Which of 8 crystals that contain potassium comes to a bulk modulus of 70.56 GPa, within 2.00 GPa, is found by calculating the candidates one after another with PBE in Quantum ESPRESSO 7.5. The table below gives the formation energy for each candidate, taken from earlier calculations.

| candidate | formation energy (eV/atom) |
|---|---|
| KTlCl2 (P-3m1) | -1.5024 |
| RbKZn2F6 (Fm-3m) | -2.5325 |
| K2InAgCl6 (Fm-3m) | -1.3611 |
| KNaNbSbO6 (F-43m) | -1.9757 |
| KTlBr2 (P-3m1) | -1.3788 |
| RbKCa2F6 (Fm-3m) | -3.4486 |
| KTlI2 (P-3m1) | -1.1721 |
| CsK3Br4 (Im-3m) | -1.7688 |

For crystals that contain potassium, earlier results suggest a useful rule: where the formation energy is higher, the bulk modulus is mostly lower. This helps decide which candidate to try. For CsK3Br4, tried first, the bulk modulus is 14.34 GPa. To bring the value up toward the target, we take RbKZn2F6, with a lower formation energy of -2.5325 eV/atom. Its result is 70.11 GPa. With this, the target of 70.56 GPa is met within the tolerance, and the search among the crystals is over.